Finding the pressure at which HfW3Mo2N6 (C2/m) reaches a target volume per atom

Target: a volume per atom of 10.34 Å³ for HfW3Mo2N6 (C2/m), within 0.01 Å³. Setting to vary: pressure. Each value is calculated with PBE in VASP. The setting is limited to a fixed set. It can take 0, 2, 4 and 6 GPa, and nothing in between.

First run: 0 GPa. Result: 10.45 Å³.

The current result is too high. We know that pressure lowers the volume per atom. So we move to 2 GPa. The result there is 10.39 Å³.

Draw a straight line through the last two points. It hits the target near 3.7 GPa. The next run is at 4 GPa and gives 10.33 Å³.

The tolerance is met, and no further run is needed.